Which of these 8 films that contain palladium comes to a maximum atomic spin moment of 2.020 μB, within 0.090 μB? Each is calculated in turn with PBE using VASP. Before these calculations, the crystal structures had been relaxed with PBEsol.

Known from earlier work, the density of states near the Fermi level of each candidate is shown below.

```
candidate,crystal structure,film,DOS within 0.2 eV of the Fermi level (states/eV per atom)
Fe2Ni3PdB3(010),–,"8 Å, Pd at the surface",0.677
CoNiPd(11-20),P3m1,7.8 Å,1.195
Fe3Co5Pd2(110),–,"10 Å, Pd at the surface",0.855
CrPdSiSb(10-10),–,"7 Å, Si at the surface",0.619
Co3Pd2(0001),–,"10 Å, Pd at the surface",1.070
Ni3Pd(110),–,"8 Å, Pd at the surface",1.693
Fe2Ni3Pd3(111),–,"8 Å, Pd at the surface",0.778
Ni6AuPd(110),–,"8 Å, Au at the surface",1.614
```

Within films that contain palladium, earlier results link a higher density of states near the Fermi level to a smaller maximum atomic spin moment in most cases. This points the search to the next candidate.

Starting with CrPdSiSb(10-10), we obtain a maximum atomic spin moment of 3.072 μB. Since the value exceeds the target, CoNiPd(11-20) follows, with a higher density of states near the Fermi level of 1.195 states/eV per atom. It yields 1.984 μB. Its value matches the target of 2.020 μB within the tolerance, so this is the crystal the search looked for.